The question addressed here is which pressure gives HfTiO4 (I-4m2) a volume per atom of 12.77 Å³, to within 0.04 Å³. Runs are carried out with revPBE in SIESTA. The available runs are restricted to 0, 3, 6 and 12 GPa.

The search begins at 0 GPa, where the value is 13.18 Å³. The value so far is too high. Since pressure lowers the volume per atom, the next setting lies on the side this indicates, and 3 GPa gives 12.96 Å³. Fitting a straight line to the last two results puts the target at roughly 5.6 GPa. The closest setting that can be used is 6 GPa, and it gives 12.74 Å³. That lies within tolerance of the target of 12.77 Å³, and the search stops after three runs.